Problem: at which biaxial strain in the (0001) plane does the mean nearest-neighbour distance of LiScS2 (P3m1) reach 2.3933 Å, within 0.0008 Å? I answer this with SevenNet-0+D3(BJ) calculations in SevenNet 0.13.0. Runs are only possible at -1, 0, +1 and +2 %.

The first run, at −1 %, gives 2.3825 Å.

0 % is the next setting I try, because the value is too low and stretching a crystal usually moves its atoms apart. It yields 2.3879 Å.

From the last two points, a straight line gives roughly +1.0 %. The closest setting I can use is +1 %, and it gives 2.3933 Å.

This is within the tolerance, so the search ends here after three runs.